**Picking one of the crystals of space group C2/m by its mean nearest-neighbour distance**

We look for a mean nearest-neighbour distance of 3.1469 Å, within 0.0400 Å, among 9 crystals of space group C2/m. The mean nearest-neighbour distance is calculated with RPBE in SIESTA, one candidate at a time. The mean atomic mass is already known for every candidate. Here it is:

| candidate | mean atomic mass (u) |
|---|---|
| Sc3In2N5 | 43.45 |
| Pb2BiPS6 | 84.67 |
| Pb2BiAsS6 | 89.07 |
| Pb2BiSbS6 | 93.75 |
| Ba3Cd2Sb4 | 124.87 |
| Ba2LaNbO6 | 60.25 |
| Ba3In2Sb4 | 125.41 |
| Bi | 208.98 |
| BaPd2As2 | 100.00 |

We can lean on earlier results for crystals of space group C2/m. In those, crystals with a higher mean atomic mass mostly had a larger mean nearest-neighbour distance. The choice follows this trend.

The first candidate is Sc3In2N5. Its mean nearest-neighbour distance comes out as 2.2665 Å. This is too low, so we go to a crystal with a higher mean atomic mass. That is Ba3In2Sb4, with 125.41 u. Its result is 3.1885 Å. A straight line through the last two results puts the target at a mean atomic mass of about 121.71 u. Of the crystals left, Ba3Cd2Sb4 comes nearest, at 124.87 u. It gives 3.1649 Å. That is close enough to 3.1469 Å. This crystal is the one we wanted.